Here is a search problem. Which of these 11 crystals that contain nitrogen has an effective hole mass of 0.69 mₑ to within 0.04 mₑ? We answer it with VASP 6.6.1 at the PBE+D3(BJ) level, one candidate after another.

We start from the minimum direct gap of the candidates, which earlier calculations provide:

```
candidate  structure  minimum direct gap (eV)
ZrTiN2Cl2       P2/m                    1.625
AlB5As3N3         C2                    1.514
ZrBrN           R-3m                    2.045
AlGaB2N4       P-6m2                    2.248
InB5Sb3N3         C2                    0.566
AlN         wurtzite                    4.239
Ga2InBN4          Cm                    1.061
InB3N4         P-43m                    3.425
ZrPbN2          P3m1                    0.982
Sc2AlB3N6        P-6                    1.750
LiPNF            R3m                    2.170
```

Among crystals that contain nitrogen, a larger minimum direct gap has mostly gone with a larger effective hole mass in earlier results, which tells us where to look. We start with InB5Sb3N3, which gives 0.20 mₑ. This is too low, so a crystal with a larger minimum direct gap is chosen next: Sc2AlB3N6, with a minimum direct gap of 1.750 eV. It gives 1.49 mₑ. A straight line through the last two results puts the target at a minimum direct gap of about 1.016 eV. Of the remaining candidates, ZrPbN2 comes nearest (0.982 eV), and it gives 0.70 mₑ. This crystal meets the target, and we have found it after three runs.